Here the question is which of 14 crystals that contain gallium gives a minimum optical phonon frequency of 53.10 cm⁻¹. A deviation of 4.00 cm⁻¹ is allowed. The minimum optical phonon frequency is calculated candidate by candidate, using PET-OMat-S in UPET.

The table below shows the bulk modulus for each candidate. These values come from earlier calculations.

<table>
<tr><th>candidate</th><th>structure</th><th>bulk modulus (GPa)</th></tr>
<tr><td>GaAgHg2Te4</td><td>I-42m</td><td>35</td></tr>
<tr><td>Sc2AlGaN4</td><td>Pmmm</td><td>200</td></tr>
<tr><td>Ga4InAs5</td><td>R3m</td><td>56</td></tr>
<tr><td>AlGa4In3N8</td><td>Pm</td><td>147</td></tr>
<tr><td>ScAlGa2N4</td><td>Pm</td><td>161</td></tr>
<tr><td>Ga5SbAs2P2</td><td>I-4m2</td><td>60</td></tr>
<tr><td>GaGeN2</td><td>P6_3/mmc</td><td>131</td></tr>
<tr><td>Ga3In3As4P2</td><td>Cm</td><td>55</td></tr>
<tr><td>V3Cr3Ga2</td><td>Pmm2</td><td>163</td></tr>
<tr><td>AlGa6As4N3</td><td>R3m</td><td>78</td></tr>
<tr><td>Ga5AsP3N</td><td>Imm2</td><td>82</td></tr>
<tr><td>GaIn2Cu3O6</td><td>C2/m</td><td>127</td></tr>
<tr><td>Al4Ga4Sb5As3</td><td>P3m1</td><td>50</td></tr>
<tr><td>Y2GaAg</td><td>P4/mmm</td><td>63</td></tr>
</table>

Among crystals that contain gallium, a higher bulk modulus mostly goes with a higher minimum optical phonon frequency. Earlier results show this. We use it to pick the next candidate.

GaAgHg2Te4 is calculated first. The result is 24.29 cm⁻¹.

The result is below the target. A crystal with a higher bulk modulus is needed. Ga5AsP3N has a bulk modulus of 82 GPa, and it gives 65.45 cm⁻¹.

A straight line through the last two results puts the target at a bulk modulus of about 68 GPa. Among the crystals left, Y2GaAg comes nearest, at 63 GPa. It gives 89.85 cm⁻¹.

The result for Y2GaAg moved away from the target. This goes against the rule of thumb. So the bulk modulus is not all that counts. The search goes on. As the result is too high, Al4Ga4Sb5As3 is taken next, its bulk modulus of 50 GPa being lower. The calculation gives 25.02 cm⁻¹.

Use a straight line through the two latest results. It suggests a bulk modulus of about 56 GPa. The nearest candidate left is Ga4InAs5, at 56 GPa. It gives 35.12 cm⁻¹.

This lies below the target. A higher bulk modulus should help. Ga5SbAs2P2 is taken next, with a bulk modulus of 60 GPa. The result is 52.35 cm⁻¹.

The value lies within the tolerance. The crystal we wanted has been found.